The task: find, among 14 crystals of two elements, a crystal whose maximum zone-centre phonon frequency without LO shift equals 133.8 cm⁻¹ to within 20.0 cm⁻¹. revPBE calculations in Quantum ESPRESSO 7.5 handle one candidate at a time.

We start from the mean nearest-neighbour distance of the candidates, which earlier calculations provide and the following table shows.

| candidate | structure | mean nearest-neighbour distance (Å) |
|---|---|---|
| SrS | rock salt | 3.056 |
| InAs | zinc blende | 2.699 |
| SiC | wurtzite | 1.895 |
| AlN | wurtzite | 1.909 |
| SrTe | rock salt | 3.394 |
| HfC | zinc blende | 2.201 |
| LuTe | rock salt | 3.034 |
| SrSe | rock salt | 3.180 |
| ScN | rock salt | 2.266 |
| ZrN | rock salt | 2.304 |
| AlPd | CsCl type | 2.676 |
| MgAu | CsCl type | 2.885 |
| LaBi | rock salt | 3.350 |
| AlSb | wurtzite | 2.704 |

Among crystals of two elements, a larger mean nearest-neighbour distance mostly goes with a lower maximum zone-centre phonon frequency without LO shift, according to earlier results. This guides our choice of candidates. LaBi comes first. Its maximum zone-centre phonon frequency without LO shift is 98.7 cm⁻¹. That is too low, so we take a crystal with a smaller mean nearest-neighbour distance: SrSe, with 3.180 Å. It gives 120.1 cm⁻¹. This meets the target 133.8 cm⁻¹, so this crystal is the one we look for. The search ends after two runs.